**Pressure required for a target change in volume per atom of AlNi2W (Heusler)**

The pressure is sought at which AlNi2W (Heusler) has a change in volume per atom of −3.1 % within 0.2 %. Each run is a PBEsol calculation in VASP. The choice of setting is restricted to 4, 8, 12 and 16 GPa.

The first run, at 16 GPa, gives −5.9 %. The first run sat at one end of the settings and fell short of the target. Only one side is left to search, so 12 GPa comes next, with −4.6 %.

A linear estimate from the last two runs puts the target near 7.4 GPa. The closest setting available is 8 GPa, which gives −3.2 %. The result is within the tolerance, so the search stops here, after three runs.